Searching films with (100) faces for a wanted electron affinity

The task: among 14 films with (100) faces, find a crystal with an electron affinity of 4.28 eV, within 0.10 eV. CP2K with LDA calculates one candidate after another. r2SCAN provides the relaxed crystal structures that these calculations start from.

For each candidate, the band gap is already known from earlier calculations:

| candidate | crystal structure | film | band gap (eV) |
|---|---|---|---|
| In5As4P(100) | I-4m2 | 6.4 Å | 0.4 |
| MnSeO3(100) | Pnma | 9.0 Å | 0.9 |
| CsCSN(100) | Pnma | 12.3 Å | 3.9 |
| KHF2(100) | I4/mcm | 5.6 Å | 7.0 |
| Ga2In3P5(100) | C2 | 18.0 Å | 1.0 |
| GaTlTe2(100) | I4/mcm | 4.2 Å | 0.8 |
| GaAlN2(100) | Pca2_1 | 10.9 Å | 2.2 |
| Zn2CdSeS2(100) | I-4m2 | 9.9 Å | 1.6 |
| AlInAs2(100) | Pmn2_1 | 8.3 Å | 1.3 |
| ZnCdHgTe3(100) | Imm2 | 4.5 Å | 1.8 |
| AlGa4Sb5(100) | Imm2 | 8.8 Å | 0.7 |
| GeSiC2(100) | P-4m2 | 4.7 Å, H-capped | 2.8 |
| Al2InP3(100) | Imm2 | 4.0 Å | 2.2 |
| In3As2P(100) | Imm2 | 8.5 Å | 0.9 |

To choose among the candidates, the search uses what earlier results show for films with (100) faces, namely that a larger band gap mostly comes with a smaller electron affinity.

The first candidate, GaAlN2(100), gives 3.76 eV. Too low, so we pick a crystal with a smaller band gap, namely Zn2CdSeS2(100) at 1.6 eV. It yields 4.27 eV. This value meets the target of 4.28 eV, so the search has found its crystal.